Aim: find the biaxial strain in the (0001) plane at which ZrTiN2 (R-3m) has a mean nearest-neighbour distance of 2.203 Å, within 0.002 Å. The runs use PET-OMAD-S in UPET. The set-up allows -1.5, 0, +1.5 and +3 % only, so any answer has to come from one of these.

Starting at 0 %, the result is 2.179 Å.

+1.5 % was chosen next because stretching a crystal usually moves its atoms apart and the last value was too low. It comes out at 2.191 Å.

Drawing a straight line through the last two points puts the target near +3.0 %. We run the nearest available setting, +3 %, and get 2.204 Å.

That is within the tolerance of the target, so the search stops here after three runs.

For the record, every run described above, oldest first:

| strain (%) | mean nearest-neighbour distance (Å) |
|---|---|
| 0 | 2.179 |
| 1.5 | 2.191 |
| 3 | 2.204 |